This report covers a search for the shear strain between [0001] and [1-100] that gives CdS (wurtzite) a minimum direct gap of 0.989 eV within 0.005 eV, based on PBEsol calculations in the unnamed plane-wave code. Runs can only be made at the following settings: 0, +2.25, +4.5 and +6.75 %.

The initial calculation is made at 0 % and returns 1.093 eV. Setting +2.25 % was chosen next. The first run, at the end of the available range, had given a value above the target, which leaves only settings on one side. The run with +2.25 % gives 1.071 eV. The last step went the right way but not far enough. The next run, at +6.75 %, gives 0.991 eV. The search ends here, since the result is close enough to the target. Total: three runs.